Selecting from crystals of space group F-43m by formation energy

This section searches 8 crystals of space group F-43m for one with a formation energy of -0.43 eV/atom, within 0.10 eV/atom, calculating one candidate at a time with LDA in VASP.

The table below lists the mean nearest-neighbour distance of each candidate, taken from earlier calculations.

| candidate | mean nearest-neighbour distance (Å) |
|---|---|
| NaCaHfNbO6 | 2.132 |
| RbCaHfNbO6 | 2.151 |
| KCaHfNbO6 | 2.141 |
| V4ZnCdO8 | 1.949 |
| CsCaHfNbO6 | 2.170 |
| TaMnAlNi | 2.543 |
| AlNiWMo | 2.611 |
| ZnCr4CuSe8 | 2.389 |

Among crystals of space group F-43m, a larger mean nearest-neighbour distance has mostly gone with a higher formation energy in earlier results, and the search uses this as a guide.

The search begins with V4ZnCdO8, which gives -2.30 eV/atom. For CsCaHfNbO6, chosen for its larger mean nearest-neighbour distance of 2.170 Å after a result that was too low, the calculation gives -3.20 eV/atom. For CsCaHfNbO6, the value moved the wrong way despite the mean nearest-neighbour distance, which shows that the mean nearest-neighbour distance does not decide everything. The search continues from here. For AlNiWMo, chosen for its larger mean nearest-neighbour distance of 2.611 Å after a result that was too low, the calculation gives -0.01 eV/atom. From a linear estimate through the last two results, the target lies near a mean nearest-neighbour distance of 2.553 Å. The closest remaining candidate is TaMnAlNi, at 2.543 Å, which gives -0.33 eV/atom. The target of -0.43 eV/atom is met within the tolerance by this crystal, and no further candidates are needed.